Which pressure brings the mean nearest-neighbour distance of SrLi4TeC (R3m) to 2.32 Å, within 0.01 Å? Calculations with PET-OMat-S, done in UPET 0.3.1, settle this. Runs are possible only at 0, 3, 6 and 9 GPa.

Start at 0 GPa. The run gives 2.43 Å. Result so far: too high. From physics, pressure usually brings the atoms closer together. The search therefore continues with 6 GPa, which gives 2.35 Å. A straight line through the last two runs reaches the target at about 8.3 GPa. The nearest available setting is 9 GPa. It gives 2.32 Å. This is within the tolerance. The search ends.